We look for the strain along [0001] under uniaxial stress at which Mg8SeS7 (P3m1) has a minimum direct gap of 2.608 eV, within 0.007 eV. The runs use PBEsol in GPAW. The available settings are -1, -0.5, 0, +0.5 and +1 %. No other settings can be run.

At +0.5 %, the first run gives 2.623 eV. Above target. With only one run the direction is unclear, so we test +1 %, which gives 2.587 eV. We found no setting within the tolerance. The target of 2.608 eV lies between the values for +0.5 % and +1 %. Of these, +0.5 % is closer, at 2.623 eV. Interpolating between the two gives roughly +0.71 %.